Our task is to find the number of layers for which the ionisation energy of CaH2O2 (P-3m1) comes to 4.92 eV, allowing a deviation of 0.01 eV. The calculations are done with PBE+D3(BJ) in Quantum ESPRESSO. Runs were not possible at arbitrary settings. We could use 1, 2, 3 and 4 layers and no others.

We begin at 4 layers and obtain 4.80 eV. We started at the edge of the range of settings. That result was too low, which left only the settings on one side as candidates. Of these, 2 layers came next, with a result of 4.84 eV. Since the last step helped but did not reach the target, we take 1 layer, further along, and get 4.91 eV. This meets the target within the tolerance, and the search stops here. All together, three runs were made.